Goal: find, among 11 crystals of four elements, a crystal with an effective electron mass of 0.37 mₑ, within 0.03 mₑ. We run LDA in VASP 6.6.1 on one candidate at a time.

Here is the band gap of each candidate, from earlier calculations:

```
candidate    structure  band gap (eV)
Zn6Te3Se2S        P31m           0.38
Sr2HfTiO6         P4mm           2.54
Li3Hg2SbO6        C2/m           0.66
Cs2MgAsI          Ima2           1.05
ScZnGaO4           R3m           2.49
MgZnCdTe3         Imm2           1.27
Zn5CdHg2Te8         Pm           0.46
V2CdHgO7            C2           1.88
K4IBrCl2          P2/m           3.84
SrHf2ZnO6       P4/mmm           0.34
CaHf2SnO6         Amm2           3.23
```

Earlier results for crystals of four elements show that those with a larger band gap mostly have a larger effective electron mass. We can use that to guide the choice.

We start with SrHf2ZnO6, and its effective electron mass comes out at 0.28 mₑ. Since the result is below the target, we pick Zn5CdHg2Te8 with its larger band gap of 0.46 eV. That gives 0.05 mₑ. So Zn5CdHg2Te8 took us further from the target, even though band gap said otherwise. Band gap is only a rough guide, and the search continues. Since the result is below the target, we pick MgZnCdTe3 with its larger band gap of 1.27 eV. That gives 0.10 mₑ. Too low. Next is ScZnGaO4, whose band gap is larger at 2.49 eV, and it gives 0.35 mₑ. That's within the tolerance of the target, so we have found our crystal.